The task is to pick from 13 crystals that contain germanium one whose maximum zone-centre phonon frequency without LO shift is 212.20 cm⁻¹, to within 10.00 cm⁻¹. I run optB88-vdW calculations in CP2K 2026.2 for one candidate after another.

The table below shows the mean nearest-neighbour distance for every candidate, taken from earlier calculations.

\begin{tabular}{lr}
\hline
candidate & mean nearest-neighbour distance (Å) \\
\hline
GeS2 (Pa-3) & 2.51 \\
IrRuSiGe (P4mm) & 2.58 \\
Y2Ge2Te5 (P-3m1) & 3.03 \\
Ge3PbSe2S2 (Imm2) & 2.63 \\
Si11Ge (Pmm2) & 2.37 \\
Si7Ge4Sn3 (Cm) & 2.46 \\
Si2Ge3Sn (Imm2) & 2.46 \\
ZnGeS2 (P4mm) & 2.47 \\
Ge3Sb4 (Fd-3m) & 2.78 \\
GeSnO2 (P4mm) & 2.17 \\
Ge2Bi2Te5 (Cm) & 2.91 \\
GeSe2 (CdI2 type) & 2.62 \\
GeSb2S4 (I-4m2) & 2.75 \\
\hline
\end{tabular}

Among crystals that contain germanium, a larger mean nearest-neighbour distance has mostly gone with a lower maximum zone-centre phonon frequency without LO shift in earlier results, and this guides my choice. For Si2Ge3Sn, my first candidate, I obtain 379.75 cm⁻¹. The result is above the target. Next I try Ge3Sb4, whose mean nearest-neighbour distance is larger (2.78 Å), and obtain 166.47 cm⁻¹. I draw a straight line through the last two results. It meets the target at a mean nearest-neighbour distance near 2.71 Å, so I take GeSb2S4, with 2.75 Å, and get 210.39 cm⁻¹. This crystal meets the requirement, and the search ends.